Finding the biaxial strain in the (0001) plane that gives AlGa2As3 (P3m1) a chosen volume per atom

The question here is at which biaxial strain in the (0001) plane the volume per atom of AlGa2As3 (P3m1) reaches 23.74 Å³, to within 0.04 Å³. We answer it with GFN1-xTB calculations in tblite. The calculations can only be run at the following settings: 0, +0.8, +1.6 and +2.4 %.

At 0 %, the starting point, the calculation yields 23.21 Å³.

The result so far is too low. Since stretching a crystal usually gives it more volume, the next setting should lie on the side that corrects this, so we ran +0.8 %, which gave 23.48 Å³.

The last two runs define a straight line, and it meets the target at about +1.57 %. Since +1.6 % is the nearest setting we can use, we run there and find 23.75 Å³.

This result meets the target within the tolerance, so we stopped the search at this point.